## Crystals that contain oxygen: selection of a candidate by maximum lasting d-shell moment

The task is to identify which of 11 crystals that contain oxygen has a maximum lasting d-shell moment of 1.6 μB, within 0.1 μB. The maximum lasting d-shell moment is calculated with PBEsol+DMFT in w2dynamics 1.1.5 on the bands of Quantum ESPRESSO 7.5, one candidate at a time. Prior to these calculations, all structures were relaxed with r2SCAN. DMFT describes the paramagnet at 600 K. The maximum instantaneous d-shell moment of each candidate is known from earlier calculations and is listed below.

```
candidate  structure  max. instantaneous moment of a d shell (μB)
LaMnO3          R-3c                                         3.99
CaPd4O8         R-3m                                         1.70
Sr3Ni2O5        Immm                                         1.85
CuPtO2          R-3m                                         0.95
LaTiAl2O6     P4/mmm                                         1.27
Ba3NiO4       I4/mmm                                         1.88
Sr2ZrPdO6      Fm-3m                                         1.09
LaTiO3          Pnma                                         1.35
TiZnO3           R-3                                         1.17
InMoO4          Cmmm                                         1.65
MgPd4O8         R-3m                                         1.77
```

In earlier results for crystals that contain oxygen, the crystals with a larger maximum instantaneous d-shell moment mostly also have a larger maximum lasting d-shell moment. The search makes use of this.

1. The first calculation, for TiZnO3, gives 0.0 μB.
2. The value is below the target. A larger maximum instantaneous d-shell moment is therefore sought, and Ba3NiO4 (1.88 μB) is calculated next, giving 1.8 μB.
3. Drawing a straight line through the two most recent results, one expects the target at a maximum instantaneous d-shell moment of roughly 1.80 μB. Among those left, MgPd4O8 (1.77 μB) is nearest, and its result is 1.7 μB.

It is thus the crystal that was sought, and the search ends here.